Task: among 12 films with (11-20) faces that contain sulfur, find one with an ionisation energy of 4.8 eV (tolerance 0.1 eV). Method: HSE06@PBE, in GPAW, one candidate per run. Structural relaxation was done separately, with PBE.

The band gap of each candidate is known from earlier calculations:

```
candidate           crystal structure                    film  band gap (eV)
CaBe2CS(11-20)                   P3m1                   5.1 Å          2.051
CdZnS2(11-20)                    P3m1                   8.0 Å          3.071
Mg2Zn8Te5S5(11-20)                  –  8 Å, Te at the surface          3.120
Cd2HgSeS2(11-20)                 P3m1                   4.3 Å          2.523
Mg2SeS(11-20)                    P3m1                   6.2 Å          3.891
MgZnSeS(11-20)                   P3m1                  10.1 Å          3.384
Ca2Zn2SeS3(11-20)                P3m1                   4.2 Å          3.737
Y2SO2(11-20)                    P-3m1                   7.6 Å          3.725
ZnBeTeS(11-20)                    R3m                   7.8 Å          2.765
MgCdSeS(11-20)                   P3m1                   4.2 Å          3.603
CdPbTeS(11-20)                    R3m                   8.5 Å          2.409
NaS(11-20)                   P6_3/mmc                   6.8 Å          2.322
```

The choice is guided by earlier results for films with (11-20) faces that contain sulfur, in which those with a larger band gap mostly also have a higher ionisation energy.

For ZnBeTeS(11-20), the first candidate, the ionisation energy is 5.8 eV. Above the target, so the choice moves to a smaller band gap. CaBe2CS(11-20) (2.051 eV) gives 3.8 eV. A straight line through the last two results puts the target at a band gap of about 2.408 eV. Nearest among those left: CdPbTeS(11-20) (2.409 eV), which gives 5.7 eV. Linear estimate from the last two results: band gap about 2.239 eV. Closest remaining candidate: NaS(11-20), at 2.322 eV. Result: 4.8 eV. This crystal is the one sought, and the search ends.